This search looks for the biaxial strain in the (001) plane at which the mean nearest-neighbour distance of AlWO4 (C2/m) comes to 1.904 Å, to within 0.001 Å. HSE06 calculations, run in VASP 6.6.1. Only -1.2, 0, +1.2 and +2.4 % are open for calculation.

Run 1: 0 %, result 1.898 Å.

As stretching a crystal usually moves its atoms apart, a value that is too low calls for a step toward +1.2 %. That run gives 1.902 Å.

The step went the right way but too little. At +2.4 % the result is 1.907 Å.

No setting meets the target. +1.2 % and +2.4 % are neighbours, and 1.904 Å lies between their results, but neither result is within tolerance. The closest is +1.2 % at 1.902 Å. A straight line between the two results reaches 1.904 Å at about +1.7 %.